This section searches 16 crystals that contain rubidium for a Debye temperature of 253 K, with a tolerance of 10 K. We compute the Debye temperature of one candidate after another with PBEsol in the unnamed plane-wave code. The table below lists the mean nearest-neighbour distance for every candidate, taken from earlier calculations.

<table>
<tr><th>candidate</th><th>structure</th><th>mean nearest-neighbour distance (Å)</th></tr>
<tr><td>RbPbI3</td><td>Cmcm</td><td>3.2819</td></tr>
<tr><td>Rb4CdAsP</td><td>R3m</td><td>3.0089</td></tr>
<tr><td>CsRbO2</td><td>Imm2</td><td>2.1672</td></tr>
<tr><td>RbKNb2O6</td><td>R3m</td><td>2.0708</td></tr>
<tr><td>ThRbCuS3</td><td>Cmcm</td><td>2.5636</td></tr>
<tr><td>CsRb3Pb4Br12</td><td>Pm</td><td>3.0690</td></tr>
<tr><td>RbKAlAgF6</td><td>F-43m</td><td>2.1112</td></tr>
<tr><td>RbK5F6</td><td>C2/m</td><td>2.6355</td></tr>
<tr><td>Rb2KTa3O9</td><td>P3m1</td><td>2.1333</td></tr>
<tr><td>Rb4Br3Cl</td><td>Im-3m</td><td>3.4913</td></tr>
<tr><td>Cs3RbH4</td><td>Pm-3m</td><td>3.0953</td></tr>
<tr><td>RbAg2I3</td><td>Cmcm</td><td>2.9650</td></tr>
<tr><td>RbIn</td><td>Fd-3m</td><td>3.5272</td></tr>
<tr><td>CsRbPb2Br6</td><td>Pmn2_1</td><td>3.0758</td></tr>
<tr><td>RbKBa6</td><td>P-6m2</td><td>4.3650</td></tr>
<tr><td>Rb2KNb3O9</td><td>P3m1</td><td>2.0709</td></tr>
</table>

The choice of the next candidate follows a trend seen in earlier results for crystals that contain rubidium: a larger mean nearest-neighbour distance mostly comes with a lower Debye temperature.

The search starts with RbAg2I3. Its Debye temperature is 108 K. We are below the target and move to Rb2KNb3O9, whose mean nearest-neighbour distance of 2.0709 Å is smaller. This gives 371 K. Drawing a straight line through the two latest results, we expect the target at a mean nearest-neighbour distance of roughly 2.4721 Å. ThRbCuS3, with 2.5636 Å, lies nearest among the rest. It yields 208 K. The value lies below the target. We therefore choose CsRbO2, with a smaller mean nearest-neighbour distance of 2.1672 Å, and obtain 129 K. The result for CsRbO2 moves away from the target, against the rule of thumb, so the mean nearest-neighbour distance is not all that counts. We continue the search. Since the result falls short of the target, the next candidate has a smaller mean nearest-neighbour distance. We take RbKAlAgF6 (2.1112 Å) and find 259 K. Here the result agrees with the target of 253 K, which identifies this crystal as the one sought.